In this exercise we search among 13 crystals that contain germanium for one whose mean nearest-neighbour distance is 2.41 Å within 0.02 Å. Each candidate is calculated in turn with r2SCAN in VASP 6.6.1. The mean atomic mass is already known for every candidate and is listed in the table below.

```
candidate           mean atomic mass (u)
GeP2H5CI3 (Amm2)                   44.36
Si3Ge4Sn2C (Imm2)                  62.42
Ni3WSi3Ge (Pm)                     64.60
Ta3CoPd2Ge3 (Amm2)                114.72
ZrGe5Pb4 (I-4)                    128.32
VWGe4 (C2/m)                       87.55
Hf2Si3Ge (C2)                      85.64
NiIrSiGe (Pmm2)                    87.91
Si4Ge3Pb2C3 (Cm)                   65.06
Si5Ge (P-3m1)                      35.51
GeSb2O6 (P-31m)                    45.79
Mg2GeSnO4 (Cm)                     37.99
PdRuGe (P4/nmm)                    93.37
```

Earlier results for crystals that contain germanium show that those with a higher mean atomic mass mostly have a larger mean nearest-neighbour distance, and we use this to guide the choice among the candidates.

The search opens with GeP2H5CI3, whose mean nearest-neighbour distance is 1.78 Å.

Since the result is too low, we choose Ta3CoPd2Ge3, whose mean atomic mass of 114.72 u is higher. The calculation gives 2.48 Å.

Since the result is too high, we choose PdRuGe, whose mean atomic mass of 93.37 u is lower. The calculation gives 2.45 Å.

Joining the last two results by a straight line, we expect the target near a mean atomic mass of 64.90 u. The closest remaining candidate is Si4Ge3Pb2C3, at 65.06 u, which yields 2.05 Å.

The straight line through the two latest results meets the target at a mean atomic mass of about 90.54 u. Among the remaining crystals NiIrSiGe, with 87.91 u, is closest, and its result is 2.42 Å.

This is the crystal we were looking for, and it took five runs to find it.